Out of 10 crystals of space group Imm2 that contain phosphorus, I looked for one with a linear thermal expansion coefficient at 300 K of 3.91 ×10⁻⁶/K, within 0.07 ×10⁻⁶/K. Each candidate was calculated in turn using PBEsol in VASP 6.6.1. The Debye temperature of each candidate is already known from earlier calculations and is listed in the table below.

```
candidate  elastic Debye temperature (K)
AlGaInP3                             392
AlIn2P3                              345
Ga3Sb2P                              297
Al2BP3                               632
B3P2N                               1198
Al3Sb2P                              331
In3Sb2P                              219
B3PN2                               1446
Ga2InP3                              377
Al2InP3                              417
```

Among crystals of space group Imm2 that contain phosphorus, previous results show that the linear thermal expansion coefficient at 300 K is mostly smaller where the Debye temperature is higher, so the choice was guided by the Debye temperature.

1. For the first candidate, B3PN2, the linear thermal expansion coefficient at 300 K is 2.73 ×10⁻⁶/K.
2. As this is too low, a crystal with a lower Debye temperature was needed, and B3P2N, at 1198 K, gives 3.49 ×10⁻⁶/K.
3. The result falls short of the target, so Al2InP3 was chosen for its lower Debye temperature (417 K). It gives 3.37 ×10⁻⁶/K.
4. The rule of thumb does not work for Al2InP3, whose result moved away from the target. The Debye temperature is evidently not the whole story, and the search goes on. Since the result is too low, I moved to In3Sb2P, whose Debye temperature is lower at 219 K, and this gives 5.09 ×10⁻⁶/K.
5. Based on a straight line through the last two results, the Debye temperature needed is about 355 K. The closest remaining candidate is AlIn2P3 (345 K), giving 3.86 ×10⁻⁶/K.

This is close enough to 3.91 ×10⁻⁶/K to meet the tolerance, so this crystal is the one that was wanted.